## Finding a crystal with a set shear modulus among crystals of space group Pmmm

Which of these 9 crystals of space group Pmmm has a shear modulus of 102.53 GPa, to within 3.00 GPa? We work through them one at a time with PET-OMat-S in UPET 0.3.1.

The table below lists the mean nearest-neighbour distance of each candidate, taken from earlier calculations.

```
candidate   mean nearest-neighbour distance (Å)
Ni2CuIr                                    2.56
MnFeCo3Pt3                                 2.58
Al3GaAu2                                   2.68
TiNbCu2                                    2.63
Ti2GaRh                                    2.74
TaAlCoRu                                   2.63
NiPtMo2                                    2.59
LiLaPbP2                                   2.73
Al4NiCu2Ru                                 2.55
```

To pick candidates we lean on earlier results for crystals of space group Pmmm: those with a larger mean nearest-neighbour distance mostly have a lower shear modulus.

The first candidate is Ti2GaRh. Its shear modulus comes out as 36.54 GPa. Too low. The next candidate is NiPtMo2, with a smaller mean nearest-neighbour distance of 2.59 Å, and it gives 101.58 GPa. That is close enough to 102.53 GPa, and this crystal is the one we were after.